Solving for biaxial strain in the (001) plane at a prescribed volume per atom of VMn2BiO7 (Cm)

The biaxial strain in the (001) plane is sought at which the volume per atom of VMn2BiO7 (Cm) comes to 12.876 Å³, within 0.030 Å³. The volume per atom is calculated with MACE-MPA-0 in MACE. Given: calculations can be carried out at -2, -1, 0, +1 and +2 % and at no intermediate or further setting.

The first run is at -1 % and gives 12.712 Å³. The value is too low. Given that stretching a crystal usually gives it more volume, the appropriate next setting is +1 %. The run with +1 % gives 13.040 Å³. Estimate (straight line, last two runs): 0.0 %. Available setting closest to it: 0 %, with 12.872 Å³. The result lies within the tolerance around the target 12.876 Å³. The search stops after three runs.